Finding the pressure that gives NaBi (P4/mmm) a chosen volume per atom

The volume per atom of NaBi (P4/mmm) is to reach 27.01 Å³ within 0.06 Å³. The pressure needed is found by calculations with PBEsol in Quantum ESPRESSO. Runs are possible only at 0, 0.5, 1 and 1.5 GPa.

At 0 GPa the value is 27.80 Å³. The result is too high, and pressure lowers the volume per atom. The search therefore continues with 0.5 GPa, giving 27.38 Å³. The last two runs, joined by a straight line, put the target near 0.94 GPa. At 1 GPa, the closest setting available: 26.99 Å³. The search is complete after three runs, as this result lies within tolerance.

Runs in chronological order:

\begin{tabular}{lr}
\hline
pressure (GPa) & volume per atom (Å³) \\
\hline
0 & 27.80 \\
0.5 & 27.38 \\
1 & 26.99 \\
\hline
\end{tabular}